The question is at which biaxial strain in the (0001) plane the mean nearest-neighbour distance of TaMo (R-3m) reaches 2.651 Å, within 0.005 Å. Calculations with PBEsol in VASP 6.6.1 answer it. Runs are available only at 0, +1.5, +3 and +4.5 %.

The search starts at 0 %. The result is 2.746 Å.

The starting setting was the most extreme one available. Its value exceeded the target. Settings on the far side do not exist, so the search moved the other way. With +1.5 %, the value is 2.707 Å.

The last two runs, joined by a straight line, point to about +3.7 %. The next run is at +3 %, the nearest setting. It gives 2.676 Å.

A straight line through the last two results meets the target near +4.2 %. The run at +4.5 % gives 2.651 Å.

The value 2.651 Å at +4.5 % lies within the tolerance. The target of 2.651 Å is reached.